This search looks for the strain along [11-20] under uniaxial stress that brings the mean nearest-neighbour distance of Sr5Bi3 (P6_3/mcm) to 3.3655 Å, with a tolerance of 0.0007 Å, using PBEsol calculations run in SIESTA 5.4.2. The available settings for this search are -0.75, 0, +0.75 and +1.5 %, so the answer has to be taken from these alone.

At -0.75 %, the starting point, the result is 3.3500 Å.

With the value too low, the choice of the next setting follows from the fact that stretching a crystal usually moves its atoms apart. Accordingly, +0.75 % is tried next, and it yields 3.3652 Å.

Since this matches the target of 3.3655 Å within the tolerance, no further runs are needed.